Calculations with HSE06@PBE in GPAW were used to find the biaxial strain in the (010) plane at which AlGa5N6 (Cm) attains a minimum direct gap of 2.9 eV, within 0.1 eV. Prior to these calculations, the structures were relaxed with PBEsol. No settings other than 0, +0.8, +1.6 and +2.4 % can be used in the calculations.

A first run was made at 0 % and gave 3.4 eV. Since the first run, at the outermost setting, gave too high a value, only one direction was left open. Accordingly, +1.6 % was examined next, and 3.1 eV was obtained. A linear estimate from the last two runs places the target near +2.67 %. The run was made at +2.4 %, the closest setting available, and gave 2.9 eV. This lies within the tolerance, and the search was ended after three runs.